The aim is to find the biaxial strain in the (0001) plane at which the mean nearest-neighbour distance of SiC (P3m1) equals 1.8663 Å to within 0.0020 Å. I use r2SCAN calculations carried out with GPAW. Calculations were feasible at -1.5, 0, +1.5 and +3 % and at no other setting.

I start at 0 % and obtain 1.8876 Å. At this point my result was too high. It is known that stretching a crystal usually moves its atoms apart, so the next setting I chose was -1.5 %, and it yielded 1.8661 Å. I reach the target at -1.5 % with 1.8661 Å, after two runs in total.